The aim is to identify which of 14 crystals that contain chromium has a band gap of 1.803 eV within 0.100 eV. Candidates are calculated one after another with HSEsol in VASP. These calculations were performed on structures that had already been relaxed at the PBE level. Before the search, the mean atomic mass of each candidate is already available, as shown in the following table.

```
candidate	structure	mean atomic mass (u)
LiCrAsI	P3m1	65
CrTe	rock salt	90
Cr2F5	C2/c	28
LiCrAsBr	P3m1	53
CsCrP2Te7	C2	104
ZnCr2S4	spinel	43
K3Cr2AgO8	P-3m1	33
K3CrAgSeO8	P3m1	35
Cr2AgBiO8	I-4	46
Cr2CdS4	spinel	49
ZrCrAgTe4	P2/m	109
BaCr2Bi2O	P4/mmm	113
ZrCrAgS4	P2/m	54
Cr2CuO4	spinel	33
```

Candidates are selected using a trend found in earlier results for crystals that contain chromium: those with a higher mean atomic mass mostly have a smaller band gap. The search starts with ZrCrAgS4, which gives 1.110 eV. This result is below the target, so a crystal with a lower mean atomic mass is taken next: K3CrAgSeO8, whose mean atomic mass is 35 u. It gives 3.781 eV. From the last two results, a linear estimate points to a mean atomic mass of roughly 49 u. Among those left, Cr2CdS4 is closest with 49 u. It returns 1.846 eV. The search ends here, since this crystal reaches the target of 1.803 eV within the tolerance after three runs.